## Adjusting the biaxial strain in the (0001) plane to reach a required density of Zn3Cd3Se2S4 (P3m1)

For Zn3Cd3Se2S4 (P3m1), the biaxial strain in the (0001) plane is sought at which the density comes to 4.96 g/cm³ (within 0.01 g/cm³). Calculations with PET-MAD-S 1.6 in UPET were used for this. Apart from -3, -2, -1 and 0 %, no settings are accessible to the runs.

A first calculation was made at 0 %, giving 4.84 g/cm³. The value so far is too low. Since stretching a crystal usually lowers its density, the next run uses −1 %, which gives 4.90 g/cm³. The linear estimate based on the last two points is about −2.0 %. Since −2 % is the nearest setting that can be used, it was run next and yields 4.96 g/cm³. This falls within the tolerance, so the search is complete after three runs.